The question for Ba2TiPbO6 (Pmm2) is at which strain along [100] under uniaxial stress its mean nearest-neighbour distance reaches 2.141 Å, within 0.001 Å. We are answering it with r2SCAN calculations in VASP 6.6.1. The available settings are -3.6, -2.4, -1.2 and 0 %, and nothing in between can be run.

First up is the run at 0 %, which gives 2.152 Å. So far the result is too high. Since stretching a crystal usually moves its atoms apart, we moved to -1.2 % next, and that gave 2.147 Å. From the last two points, a straight line hits the target at roughly -2.6 %. The closest setting on offer is -2.4 %, with a result of 2.141 Å. That is within the tolerance, so the search ends here after three runs.